## On the biaxial strain in the (001) plane required for a given strain normal to the plane of SiGeSn2 (P-4m2)

To find the biaxial strain in the (001) plane at which SiGeSn2 (P-4m2) has a strain normal to the plane of 0.722 % (within 0.090 %), I ran a series of r2SCAN+rVV10 calculations in VASP. No settings other than -1, -0.5, +0.5 and +1 % can be used for the runs.

At +1 %, the calculation gives -0.884 %. At this point the result is too low. It is known that a crystal that is stretched in a plane usually gets thinner across it, so the search moves to -0.5 %. This gives 0.438 %. A straight line through the last two runs reaches the target at about -0.82 %. The nearest available setting is -1 %, which gave 0.876 %. Between -1 % and -0.5 %, two adjacent settings, the result passes the target of 0.722 %, but neither lies within the tolerance. The search therefore concludes without a match. The nearest result is that of -1 %, at 0.876 %, and a straight line between the two results suggests the target would be reached at approximately -0.82 %.